The aim of this part of the work was to locate the strain along [11-20] under uniaxial stress for which the volume per atom of Zn3Si2GeN6 (P31m) equals 11.21 Å³ within a tolerance of 0.01 Å³. The calculations were carried out with PET-OMat-S in UPET. Since runs are possible only at -0.8, 0, +0.8 and +1.6 %, the answer is restricted to these values.

An initial calculation at 0 % yields 11.16 Å³. It is known that stretching a crystal usually gives it more volume. As the current result was too low, this pointed to +1.6 % as the next setting, and the run there gave 11.26 Å³. The straight line defined by the last two results crosses the target at approximately +0.80 %, so the next run was made at +0.8 %, the nearest available setting. It yields 11.21 Å³. The result is thus within the tolerance, and the search concluded after three runs in total.